For ScTe (P6_3/mmc), the strain along [11-20] under uniaxial stress is to be found at which the volume per atom comes to 24.428 Å³, with a tolerance of 0.020 Å³. The runs are done with PET-OMAD-S in UPET. Runs may be carried out at -1.5, 0, +1.5 and +3 %, and at no other settings.

A first run at 0 % gives 24.326 Å³. Because stretching a crystal usually gives it more volume, a value that is too low indicates on which side the next setting should lie. The setting +1.5 % was taken and yielded 24.439 Å³. 24.439 Å³ at +1.5 % is within the tolerance, so the target is met. An exact 24.428 Å³ would be expected at about +1.35 %, as interpolated between the runs.